In this exercise, the band gap of 12 crystals of three elements is calculated candidate by candidate with PBEsol in ABINIT 10.8.3, until one is found at 3.326 eV within 0.100 eV. Earlier work has established the volume per atom of all candidates. The values are as follows.

```
candidate,structure,volume per atom (Å³)
K3TaO8,I-42m,14.9
Ga3SbAs2,I-4m2,24.6
Ga3InP4,I-42m,21.4
VAlSe4,I-4,25.1
Sc3Si2Cl,P-3m1,19.8
AlB3N4,P3m1,7.0
BaTiO3,P4mm,12.7
Hf2TiC3,P-3m1,11.5
Mo5SiB2,I4/mcm,12.4
Li4SO,P4/mmm,11.4
LuPd2Sb,Heusler,18.3
Na3Li5O4,P-43m,10.5
```

For crystals of three elements, earlier results indicate that the band gap is mostly smaller where the volume per atom is larger. The choice of candidate is guided accordingly.

Starting with Ga3SbAs2, we obtain 0.000 eV. Since the value is too low, the next candidate should have a smaller volume per atom. We choose Li4SO (11.4 Å³), which gives 2.622 eV. A straight line through the last two results puts the target at a volume per atom of about 7.9 Å³. Of the remaining candidates, AlB3N4 comes nearest (7.0 Å³), and it gives 3.322 eV. The value is within the tolerance of the target, and this crystal is the one sought.